Which of 11 crystals that contain iron has a longitudinal speed of sound of 5.192 km/s, within 0.080 km/s? We calculate the longitudinal speed of sound with r2SCAN in VASP, one candidate at a time. The mean atomic mass is known for all candidates. The table collects it.

```
candidate              mean atomic mass (u)
FeTe2 (Pnnm)                         103.68
FeCoRuGe (F-43m)                      72.12
FePd3 (Cu3Au type)                    93.78
Sr2FeRuO6 (Fm-3m)                     42.81
FeF2 (rutile)                         31.28
FePt3 (Cu3Au type)                   160.27
Fe3Ni (Fm-3m)                         56.56
TiInFeCo (F-43m)                      69.37
NbAlFe2 (Heusler)                     57.89
FeF2 (P4_2/mnm)                       31.28
NbFeSb (half-Heusler)                 90.17
```

Earlier results on crystals that contain iron point to a trend: where the mean atomic mass is higher, the longitudinal speed of sound is mostly lower. This trend guides the choice.

Our first choice, Sr2FeRuO6, yields 7.124 km/s. Since the value lies above the target, we move to a higher mean atomic mass and take FeTe2, at 103.68 u. It yields 5.016 km/s. Joining the last two results with a straight line, we expect the target near a mean atomic mass of 98.60 u. The nearest candidate left is FePd3, with 93.78 u. It yields 5.166 km/s. This crystal meets the requirement, and we end the search.